Tuning the strain normal to the plane of Si6SnC7 (R3m) by biaxial strain in the (11-20) plane

My aim in this section is to find the biaxial strain in the (11-20) plane at which Si6SnC7 (R3m) attains a strain normal to the plane of 0.5 %, to within 0.1 %. The calculations were done with MACE-MPA-0, using MACE 0.3.16. The available data are limited to the settings -2, -1, +1 and +2 %.

The run at -2 %, with which I began, gives 1.1 %. The search has so far produced a value that is too high. As a crystal that is stretched in a plane usually gets thinner across it, the setting to try next is -1 %. Its result is 0.5 %. This lies within the tolerance of the target, so I end the search here, after two runs.